# SiSn (Pmma): thickness of a hydrogen-capped film with (100) faces required for a target ionisation energy

For SiSn (Pmma), the thickness of a hydrogen-capped film with (100) faces giving an ionisation energy of 4.750 eV within 0.010 eV is located with HSE06 calculations in VASP. The calculations use structures previously relaxed with LDA. Calculations are available only at 4.1, 8.3, 12.4 and 16.6 Å.

Starting at 8.3 Å, the result is 4.883 eV. This is too high, and one run does not show which way to go, so a second run is made at 12.4 Å. It gives 4.778 eV. The step was in the right direction but too short. Going further, to 16.6 Å, gives 4.746 eV. This is within tolerance of the target, and the search ends.

All runs described above are listed below in the order in which they were performed.

```
thickness (Å)  ionisation energy (eV)
8.3                             4.883
12.4                            4.778
16.6                            4.746
```